**Finding the pressure that gives Si2Ge2SnC (P3m1) the wanted mean nearest-neighbour distance**

For Si2Ge2SnC (P3m1), we look for the pressure at which the mean nearest-neighbour distance comes to 2.230 Å, allowing 0.001 Å either way. We use rev-vdW-DF2 in VASP for each calculation. Only the settings 0, 2, 4 and 8 GPa can be used for the runs, so we have to pick from this list.

Our first run is at 4 GPa. It gives 2.220 Å. So far the value is too low. Here some physics helps: pressure usually brings the atoms closer together. Following that, we try 0 GPa and get 2.242 Å.

The linear estimate from the last two runs is about 2.2 GPa. The closest setting we can use is 2 GPa, which gives 2.230 Å. That is close enough to the target of 2.230 Å, so the search stops here after three runs.